Which pressure gives Li2NbBiO6 (P4/m) a mean nearest-neighbour distance of 2.0705 Å, within 0.0030 Å? Each run is an r2SCAN+SOC calculation in the unnamed code. The available settings are 0, 4, 8 and 16 GPa, and no runs can be made at other values.

Initial setting 4 GPa gives 2.0545 Å.

So far the result is too low. Because pressure usually brings the atoms closer together, the search moves to 0 GPa. The result there is 2.0702 Å. That lies close enough to the target of 2.0705 Å, and the search stops here after two runs.